Finding the biaxial strain in the (10-10) plane that gives Ti2C (R-3m) a chosen mean nearest-neighbour distance

The question is which biaxial strain in the (10-10) plane brings the mean nearest-neighbour distance of Ti2C (R-3m) to 2.110 Å, within 0.001 Å. Calculations with PBE in SIESTA answer it. Runs are possible only at -1.5, -1, -0.5 and 0 %.

First setting: -0.5 %. Result: 2.114 Å. The value so far is too high. It is known that stretching a crystal usually moves its atoms apart. This points to -1 %. The run there gave 2.110 Å. The value falls inside the tolerance. The search took two runs in all.